# Selection from crystals that contain zirconium on the basis of band gap

We require a crystal, from 11 crystals that contain zirconium, whose band gap is 2.68 eV (tolerance 0.20 eV). Each candidate is calculated in turn with Quantum ESPRESSO at the PBEsol level. Relaxed structures from PBE served as the starting point for these calculations.

For guidance, the mean atomic mass of each candidate, already known, is tabulated below.

<table>
<tr><th>candidate</th><th>structure</th><th>mean atomic mass (u)</th></tr>
<tr><td>CaZrSi2Sb2</td><td>Imm2</td><td>71.8</td></tr>
<tr><td>Sr2ZrHfO6</td><td>Amm2</td><td>54.1</td></tr>
<tr><td>ZrHf2TiO8</td><td>P-42m</td><td>52.0</td></tr>
<tr><td>ZrO2</td><td>I4_1/amd</td><td>41.1</td></tr>
<tr><td>LaZrTaO6</td><td>P312</td><td>56.3</td></tr>
<tr><td>ZrHfN2</td><td>P4/nmm</td><td>74.4</td></tr>
<tr><td>ZrPbSeO2</td><td>P4/mmm</td><td>81.9</td></tr>
<tr><td>ZrRuPb2O6</td><td>I4/m</td><td>70.3</td></tr>
<tr><td>Zr3HfO8</td><td>Immm</td><td>48.3</td></tr>
<tr><td>Zr2TiN3</td><td>I4/mmm</td><td>45.4</td></tr>
<tr><td>SrZr3Pb2O9</td><td>P4/mmm</td><td>61.3</td></tr>
</table>

Earlier results for crystals that contain zirconium show that those with a higher mean atomic mass mostly have a smaller band gap. This guides the choice of candidates.

The first candidate is LaZrTaO6, with a band gap of 4.13 eV. The value exceeds the target. We therefore moved to ZrRuPb2O6, whose mean atomic mass is higher at 70.3 u, and obtained 0.00 eV. The straight line through the two latest results meets the target at a mean atomic mass of about 61.2 u. Among the remaining crystals SrZr3Pb2O9, with 61.3 u, is closest, and its result is 2.58 eV. This crystal meets the requirement, and no further candidates need checking.